The task was to find the strain along [100] under uniaxial stress that brought the density of Ti2CN (P4/mmm) to 5.17 g/cm³, within 0.01 g/cm³. Each run was a PBE calculation done in CP2K. We could only run calculations at -1.6, -0.8, 0, +0.8 and +1.6 %, so we limited the search to these settings.

At +0.8 %, the first calculation gave 5.09 g/cm³. We were too low at this stage. Since stretching a crystal usually lowers its density, we moved to 0 %, on the side that should correct this. That run gave 5.12 g/cm³.

A linear estimate from the last two runs put the target near −1.33 %. We used −1.6 %, the closest setting we could take, and obtained 5.17 g/cm³. Since this was close enough to the target of 5.17 g/cm³, no further runs were needed.